## Finding the right biaxial strain in the (100) plane for the strain normal to the plane of Mg2ZnCd2HgTe6 (C2)

You wanted to know what biaxial strain in the (100) plane brings the strain normal to the plane of Mg2ZnCd2HgTe6 (C2) to 1.3 %, give or take 0.1 %. I ran r2SCAN calculations in the unnamed plane-wave code to find out. I should mention that I'm limited to -1, -0.5, +0.5 and +1 %, and runs at any other setting aren't possible.

At +0.5 %, the starting point, the result was -0.7 %. So far the value had come out too low. As a crystal that is stretched in a plane usually gets thinner across it, the sensible next step was -1 %, and that run gave 1.3 %. That falls within the tolerance, so no further runs were needed.